This section searches 9 crystals that contain germanium for a density of states near the Fermi level of 0.15 states/eV per atom within 0.02 states/eV per atom. Each candidate is calculated in turn with PBEsol in PySCF. Before these calculations, the crystal structures are relaxed with PBE.

We start from the known mean atomic mass of the candidates, listed below.

```
candidate  structure  mean atomic mass (u)
PdPtSiGe      Pmn2_1                   101
LaPtGe        I4_1md                   136
PdGe       NiAs type                    90
LuGaGe         P-6m2                   106
Ge2Pb5C           Pm                   149
Si5Ge3Sn2        R3m                    60
NdGaGe         P-6m2                    96
Si5Ge2C           Pm                    37
SiGe3Sn2        P3m1                    81
```

Earlier results for crystals that contain germanium show that those with a higher mean atomic mass mostly have a higher density of states near the Fermi level. This guides the choice of candidates.

Our first calculation, for Si5Ge3Sn2, gives a density of states near the Fermi level of 0.06 states/eV per atom. To bring the result up, we take a crystal with a higher mean atomic mass, namely SiGe3Sn2 at 81 u. Its result is 0.07 states/eV per atom. This is too low, so we turn to a crystal with a higher mean atomic mass: PdGe, with 90 u, which gives 0.40 states/eV per atom. After three runs, the search ends without a match. The results so far and the rule that guides the search place the wanted crystal at a mean atomic mass between 81 u and 90 u, yet none of the untried candidates falls in this range. The closest result is that of SiGe3Sn2, at 0.07 states/eV per atom.